**Locating a specified band gap among crystals that contain gallium**

The task is to find which of 14 crystals that contain gallium has a band gap of 1.03 eV, within 0.10 eV. The band gap is calculated for one candidate at a time with G0W0@PBE in VASP. Before these calculations, all structures had been relaxed with PBEsol.

Already known for every candidate is the mean atomic mass, listed here:

| candidate | mean atomic mass (u) |
|---|---|
| GaAgO2 (P6_3/mmc) | 52.40 |
| Ga3AlN4 (Pm-3m) | 36.52 |
| GaN (rock salt) | 41.87 |
| ScAl2GaN4 (P4mm) | 28.08 |
| LiGaTe2 (P-4m2) | 82.97 |
| AlGaCu2O4 (P-3m1) | 35.97 |
| AlGaIn2P4 (Cm) | 56.28 |
| NbGaO4 (P-4m2) | 37.77 |
| Sc2GaN3 (I4/mmm) | 33.61 |
| AlGa2Sb2P (I-4m2) | 73.49 |
| YGaN2 (P-4m2) | 46.66 |
| AlGa5N6 (Cm) | 38.30 |
| AlGaB2As4 (P-42m) | 52.25 |
| GaAl3N4 (P3m1) | 25.84 |

The choice of candidate follows a trend from earlier results for crystals that contain gallium: where the mean atomic mass is higher, the band gap is mostly smaller. For AlGaIn2P4, the first candidate, the result is 2.02 eV. With the value too high, AlGa2Sb2P follows, with a higher mean atomic mass of 73.49 u. It yields 1.10 eV. With this value inside the tolerance, the crystal is the one sought, and the workflow finishes after two runs.